At which pressure does the lattice parameter b of HfTi3Se8 (C2/m) reach 7.0637 Å, within 0.0040 Å? We answer this with PBEsol calculations in VASP 6.6.1. The choice is limited to 0, 0.5, 1, 1.5 and 2 GPa. A run at a setting in between is not possible.

We begin with 0 GPa and obtain 7.0810 Å.

With the value too high, and knowing that pressure usually shortens the lattice parameters, we choose 0.5 GPa. This run gives 7.0622 Å. The result lies within the tolerance of the target value. We stop.